The aim here is to find the biaxial strain in the (100) plane that gives CrWSi2Ge2 (Amm2) a volume per atom of 14.30 Å³, within 0.05 Å³. I ran the calculations with PBE in the unnamed plane-wave code. Runs can be done at -2, -1, 0, +1 and +2 % and at no other setting.

I started at 0 %, which gave 13.86 Å³.

The current value is too low. Stretching a crystal usually gives it more volume, so I chose +2 % as the next setting. It gave 14.32 Å³.

Since this lies within the tolerance, no further runs were needed. The search took two runs in total.